### Determination of the biaxial strain in the (001) plane required for a target density in Ba2ZrPbO6 (P4/mmm)

The biaxial strain in the (001) plane at which the density of Ba2ZrPbO6 (P4/mmm) reaches 6.89 g/cm³, within 0.03 g/cm³, was determined from PBE calculations performed with VASP. The search is limited to the values -3, -1.5, 0, +1.5 and +3 %, at which calculations can be performed.

The first calculation, performed at 0 %, yielded 7.05 g/cm³. The value obtained so far was too high. Since stretching a crystal usually lowers its density, the search moved to +3 %, which gave 6.75 g/cm³.

From a straight line through the two most recent points, the target is expected at about +1.6 %. The run at +1.5 %, the nearest available setting, yielded 6.90 g/cm³. At +1.5 %, the value of 6.90 g/cm³ agrees with the target of 6.89 g/cm³, so no further runs were needed beyond these three runs.